Crystals that contain sulfur: search for a prescribed density

Among 12 crystals that contain sulfur, which one has a density of 4.29 g/cm³, to within 0.10 g/cm³? Candidates are calculated one after the other with optB88-vdW in SIESTA.

The table below gives the known mean atomic mass of every candidate.

```
candidate,mean atomic mass (u)
LaSBr (P4/nmm),83.6
NiSBr (Pmmn),56.9
CdSnS2 (P-6m2),73.8
Mg2InCuS4 (I-42m),44.4
ZrSeS (C2/m),67.4
TeS3 (Im-3m),55.9
TiSnSe2S2 (P2/m),64.8
HgPbS2 (P3m1),118.0
Pt2SnS6 (P-31m),77.9
Mg3HgSeS3 (P3m1),56.1
HfSeS (P2/m),96.5
In2Ag2HgS5 (P3m1),80.6
```

Previous calculations on crystals that contain sulfur show a tendency for the density to be higher when the mean atomic mass is higher. This tendency informs the choice of the next candidate. Starting with In2Ag2HgS5, the result obtained is 4.92 g/cm³. This is too high, so a crystal with a lower mean atomic mass is chosen next: ZrSeS, with a mean atomic mass of 67.4 u. It gives 4.57 g/cm³. A linear estimate from the two most recent results puts the target near a mean atomic mass of 56.8 u. The nearest remaining candidate is NiSBr (56.9 u), which yields 4.65 g/cm³. Against the expected trend, NiSBr lies further from the target than before. The mean atomic mass evidently does not determine the result alone, and the search proceeds. Being above the target, this result points to a crystal with a lower mean atomic mass. Mg2InCuS4, whose mean atomic mass is 44.4 u, gives 3.25 g/cm³. A straight line through the last two results places the target at a mean atomic mass of about 53.7 u. Of the remaining candidates, TeS3 comes closest, at 55.9 u, and gives 4.27 g/cm³. This crystal is therefore the one sought, and the search ends after five runs.